Which pressure gives BaO2 (I4/mmm) a density of 6.17 g/cm³? We accept any result within 0.03 g/cm³. To find out, we run PBEsol calculations in VASP. Keep in mind that only a few settings are available. They are 0, 2.5, 5, 7.5 and 10 GPa.

We begin at 0 GPa. The first run gives 5.85 g/cm³. The current value is too low. Here the physics helps, since pressure raises the density. The next setting is therefore 5 GPa. It gives 6.18 g/cm³. The result is close enough to the target of 6.17 g/cm³. We can stop the search now. Interpolating between our results gives a more precise estimate. The value 6.17 g/cm³ would be reached at roughly 4.85 GPa.